Among 12 crystals that contain lanthanum, one with a band gap of 3.54 eV, within 0.20 eV, is to be found. Candidates are calculated one by one with PBE+D3(BJ) in GPAW 26.7.0. The atomic positions and cell shapes come from an earlier relaxation with PBE.

The mean atomic mass is already known for every candidate, as listed below.

| candidate | structure | mean atomic mass (u) |
|---|---|---|
| Cs2LiLaCl6 | P4/mmm | 62 |
| Ca3La | Cu3Au type | 65 |
| LaAu3 | P4/mmm | 182 |
| LaSn3 | Cu3Au type | 124 |
| Cs2LiLaCl6 | Fm-3m | 62 |
| Ba3La2Bi3 | P-4m2 | 165 |
| LaAl2BiO6 | R32 | 50 |
| KLaBr4 | R-3m | 83 |
| KLaSn2O6 | P4/mmm | 51 |
| LaLuAl2O6 | I-42m | 46 |
| LaAlO3 | cubic perovskite | 43 |
| LaLuAl2O6 | R3 | 46 |

For crystals that contain lanthanum, earlier results suggest that the band gap tends to be smaller when the mean atomic mass is higher. We let this guide the search.

We start with LaAu3. The calculation gives 0.00 eV.

The result is below the target. The next candidate should have a lower mean atomic mass, so we take KLaBr4 (83 u) and obtain 3.25 eV.

From a straight line through the last two results we estimate a mean atomic mass of 74 u. The nearest candidate left is Ca3La, with 65 u, giving 0.00 eV.

The value for Ca3La is further from the target than before. This shows that the mean atomic mass alone does not fix the result, and the search continues. We are below the target, so we move to LaAlO3, with a lower mean atomic mass of 43 u. Its result is 3.49 eV.

That matches the target of 3.54 eV, and the search is complete.